Which of 14 crystals of space group Cm comes to a density of 6.0 g/cm³, within 0.1 g/cm³, was determined through successive rev-vdW-DF2 calculations in VASP 6.6.1, one candidate per run.

The following table lists the candidates with their previously known mean atomic masses.

\begin{tabular}{lr}
\hline
candidate & mean atomic mass (u) \\
\hline
Bi4Te3SeS2 & 136.18 \\
Bi2Sb2TeSe3S2 & 109.01 \\
Co3BrCl5 & 48.22 \\
Ga4TeSeS2 & 68.70 \\
ZrSn2Se3S3 & 73.53 \\
ZrHf2Te5S & 124.25 \\
W3TeS5 & 93.27 \\
Mg2CdGeSe4 & 68.69 \\
Pb4TeSe2S & 143.30 \\
Mo4TeSe7 & 88.68 \\
Mo2SeS3 & 61.18 \\
Cu3PbO4 & 57.73 \\
BiSbSe2S & 104.15 \\
GaIn7Se8 & 94.08 \\
\hline
\end{tabular}

Earlier results for crystals of space group Cm show that those with a higher mean atomic mass mostly have a higher density, and this trend guided the choice.

1. Starting with ZrSn2Se3S3, the calculation gives a density of 4.9 g/cm³.
2. This is too low, so a crystal with a higher mean atomic mass is taken next: BiSbSe2S, with a mean atomic mass of 104.15 u. It gives 6.4 g/cm³.
3. A linear estimate from the two latest results places the target near a mean atomic mass of 95.98 u. The nearest remaining crystal is GaIn7Se8 (94.08 u), which yields 5.3 g/cm³.

The search ended without a match. Taken together, the results and the rule that guided the search place the sought crystal at a mean atomic mass between 94.08 u and 104.15 u, yet none of the remaining candidates falls within that interval. The closest value obtained was that of BiSbSe2S, at 6.4 g/cm³.